**Crystals of four elements: a search by formation energy**

Which of these 12 crystals of four elements has a formation energy of −0.2535 eV/atom, within 0.0600 eV/atom? We calculate the formation energy for one candidate at a time, using PBEsol in the unnamed plane-wave code.

From earlier calculations we already know the mean nearest-neighbour distance of each candidate. Here they are:

| candidate | structure | mean nearest-neighbour distance (Å) |
|---|---|---|
| Sc3Al2InN6 | C2/m | 2.1056 |
| FeCoNi4Pt3 | Cm | 2.5243 |
| In4SbAs2P | R3m | 2.6266 |
| Ni2Pd3PtSi3 | Amm2 | 2.3556 |
| LiWBiO6 | Imma | 2.0057 |
| SrSc2ZrO6 | Pmc2_1 | 2.0964 |
| Mg2AlCuTe4 | I-42m | 2.6381 |
| HfW2SnS8 | C2/m | 2.4303 |
| Mn2FeCuO6 | R3 | 1.8796 |
| MnInNiRh | Pmmm | 2.6548 |
| Mg2ZnCd2S5 | Imm2 | 2.4282 |
| In2CuPd3Sn2 | Pmm2 | 2.7329 |

To choose well, we use what earlier results show for crystals of four elements, namely that a larger mean nearest-neighbour distance mostly comes with a higher formation energy.

First we calculate HfW2SnS8 and get a formation energy of −0.7655 eV/atom. Too low. So we look for a larger mean nearest-neighbour distance and choose Mg2AlCuTe4, at 2.6381 Å. Its result is −0.5341 eV/atom. That is too low, so next we try a crystal with a larger mean nearest-neighbour distance: In2CuPd3Sn2, whose mean nearest-neighbour distance is 2.7329 Å. It gives −0.2312 eV/atom. We have found our crystal, so the search is finished.